Finding the biaxial strain in its plane that gives GeBi2Te4 (single layer) the wanted mean nearest-neighbour distance

What we want is the biaxial strain in its plane at which GeBi2Te4 (single layer) has a mean nearest-neighbour distance of 3.005 Å, give or take 0.001 Å. To find it, we run PBEsol calculations in GPAW 26.7.0. The runs available to us cover -0.5, 0, +0.5 and +1 %, and nothing in between.

First we try 0 %, which gives 2.996 Å.

Here is the reasoning. The value is too low, and stretching a crystal usually moves its atoms apart. Following that, we pick +1 % and get 3.005 Å. And that does it. At +1 % the value is 3.005 Å, close enough to 3.005 Å, and it took two runs.